# The volume per atom of FeC5O5 (C2/c) as a function of biaxial strain in the (001) plane

Using rVV10 in the unnamed plane-wave code, we look for the biaxial strain in the (001) plane at which FeC5O5 (C2/c) reaches a volume per atom of 15.30 Å³, allowing a deviation of 0.03 Å³. It is worth keeping in mind that the runs are limited to a fixed set of settings, namely -2, -1, 0, +1 and +2 %.

At +2 %, the starting point, the result is 15.46 Å³. Our current result is too high. We know from physics that stretching a crystal usually gives it more volume. This points to +1 % as the next setting, and the calculation gives 15.31 Å³. Since this lies within the tolerance, no further runs are needed. In total the search took two runs.